At which thickness of a film with (10-10) faces does the density of states near the Fermi level of CoPdO2 (R-3m) reach 1.003 states/eV per atom, within 0.020 states/eV per atom? This is answered by calculations with PW91 in SIESTA. The structures were not relaxed with the method used here but were obtained earlier with PBE. The admissible settings are 4.1, 5, 5.8 and 6.6 Å, and no values between them are computed.

We begin at 5.8 Å, which yields 0.756 states/eV per atom. The value is too low. To learn which way it moves, a second run is made at 6.6 Å, and the result is 0.689 states/eV per atom.

The last step went the wrong way. The next run is therefore on the other side, at 5 Å, and gives 0.834 states/eV per atom. Continuing in the same direction, the next run is at 4.1 Å, giving 0.992 states/eV per atom. This agrees with the target of 1.003 states/eV per atom to within the tolerance, which ends the search after four runs.